Calculations with MACE-MPA-0 in MACE 0.3.16 are used to find the biaxial strain in the (001) plane that brings the mean nearest-neighbour distance of TaRu (P4/mmm) to 2.7586 Å within 0.0007 Å. Calculations are available only at the following settings: -2, -1, 0, +1 and +2 %.

The starting point is 0 %. The result there is 2.7634 Å. At this stage the result is too high. It is known that stretching a crystal usually moves its atoms apart. The search therefore moves to −2 %, where the value is 2.7527 Å.

Using a linear estimate from the last two runs, the target lies at about −0.9 %. The nearest available setting, −1 %, gives 2.7584 Å. This is within the tolerance of the target, and the search ends.